Band gap across crystals that contain silicon: finding a crystal with a set value

Suppose a band gap of 6.0 eV is required, within 0.1 eV. Which of 11 crystals that contain silicon provides it? We calculate candidates one at a time, using VASP with SCAN+rVV10. All geometries come from an earlier relaxation with HSE06.

The candidates, with their known mean atomic mass, are:

```json
[
  {"candidate": "Zn4Si3GeO12", "structure": "R3", "mean atomic mass (u)": 31},
  {"candidate": "MgSiO3", "structure": "Cmcm", "mean atomic mass (u)": 20},
  {"candidate": "ZnSiO3", "structure": "R3c", "mean atomic mass (u)": 28},
  {"candidate": "SiTe2", "structure": "P4_12_12", "mean atomic mass (u)": 94},
  {"candidate": "CdSiN2", "structure": "Pna2_1", "mean atomic mass (u)": 42},
  {"candidate": "Li2HgSiSe4", "structure": "Ama2", "mean atomic mass (u)": 70},
  {"candidate": "Si3GeC2", "structure": "Cmc2_1", "mean atomic mass (u)": 30},
  {"candidate": "Li2HgSiSe4", "structure": "Aem2", "mean atomic mass (u)": 70},
  {"candidate": "Li2HgSiSe4", "structure": "I-42m", "mean atomic mass (u)": 70},
  {"candidate": "Zn4SiGe3O12", "structure": "R3", "mean atomic mass (u)": 35},
  {"candidate": "Li2HgSiSe4", "structure": "I-4", "mean atomic mass (u)": 70}
]
```

Earlier results for crystals that contain silicon show that those with a higher mean atomic mass mostly have a smaller band gap. This guides the choice of the next candidate. Starting with Zn4SiGe3O12, the calculation gives a band gap of 2.8 eV. To bring the value up, the next candidate has a lower mean atomic mass: MgSiO3 (20 u). It returns 6.0 eV. This is the crystal we were looking for, so the search ends.